The question is at which share of Ti replaced by Hf the Debye temperature of TiC (rock salt) reaches 657 K, within 20 K. Calculations with PBEsol in VASP 6.6.1 answer it. Runs are available only at the following settings: 0, 25, 50, 75 and 100 %.

The search starts at 100 %. The value there is 550 K.

The opening run used the extreme setting at one end. Its value lay below the target. The remaining candidates all lie on one side of it. Of these, 50 % comes next. It yields 661 K.

This lies within the tolerance, and the search ends.